## Search for a specified elastic constant C33 among crystals of space group I-42m

This memo describes a search among 10 crystals of space group I-42m for one with an elastic constant C33 of 126 GPa, within 10 GPa. Candidates are calculated one by one with PET-OMat-S in UPET 0.3.1.

The candidates and their mean nearest-neighbour distance, as obtained in earlier calculations, are listed in the table below.

\begin{tabular}{lr}
\hline
candidate & mean nearest-neighbour distance (Å) \\
\hline
BeHg3O4 & 1.91 \\
CoCu2SiTe4 & 2.57 \\
HfCoCu2Se4 & 2.44 \\
BeAl2SiN4 & 1.81 \\
NaGa2CuTe4 & 2.68 \\
ZnGa2SnN4 & 2.01 \\
BeAl2SiP4 & 2.26 \\
Ca2GaAgSe4 & 2.59 \\
BeAl2SiAs4 & 2.36 \\
Nb3P & 2.59 \\
\hline
\end{tabular}

Previous results for crystals of space group I-42m suggest that a larger mean nearest-neighbour distance is mostly accompanied by a lower elastic constant C33. The next candidate is chosen on this basis. The search begins with ZnGa2SnN4. Its elastic constant C33 is calculated as 222 GPa. To lower the result, the next crystal has a larger mean nearest-neighbour distance: BeAl2SiAs4, at 2.36 Å. Its calculation gives 119 GPa. This is the crystal in question, and no further candidates are examined.